Goal: a minimum direct gap of 1.11 eV (within 0.03 eV) for WMoTe2S2 (single layer), reached by changing the biaxial strain in its plane. Calculations were done with r2SCAN in VASP 6.6.1. Runs were only possible at 0, +1.2, +2.4 and +4.8 %.

We started at 0 %, which gave 1.38 eV. After the first run at the end of the range gave too high a value, the only settings left were on one side of it. We ran +1.2 % next. The result was 1.24 eV. The last two runs, joined by a straight line, pointed to about +2.3 %. The next run was at +2.4 %, the nearest available setting, and gave 1.11 eV. This was close enough to 1.11 eV, which ended the search after three runs.